Which of 8 crystals of space group Cm that contain arsenic has a shear modulus of 30.9 GPa, within 0.2 GPa? We calculate the shear modulus for one candidate at a time with PET-OMAD-S in UPET 0.3.1. The volume per atom of every candidate is known from earlier calculations. The table lists them.

| candidate | volume per atom (Å³) |
|---|---|
| Ba2Mg4Sb3As | 30.31 |
| AlGaIn4As5P | 25.87 |
| Ba2Mg4BiAs3 | 28.18 |
| Al7Sb4As3 | 26.27 |
| Ga3In3Sb4As2 | 29.36 |
| In5AsP2N2 | 21.37 |
| Ga6Sb5As | 27.48 |
| Al7InSb7As | 28.88 |

Earlier results on crystals of space group Cm that contain arsenic show volume per atom and shear modulus moving in opposite directions in most cases. So a larger volume per atom points to a lower shear modulus.

1. The first calculation, for Ga3In3Sb4As2, gives a shear modulus of 22.8 GPa.
2. That is too low. So we take a crystal with a smaller volume per atom: In5AsP2N2, at 21.37 Å³. It gives 34.5 GPa.
3. We need to come down, so we choose Al7Sb4As3, whose volume per atom is larger, at 26.27 Å³. This gives 30.9 GPa.

The target was 30.9 GPa, and this crystal meets it. We stop after three runs.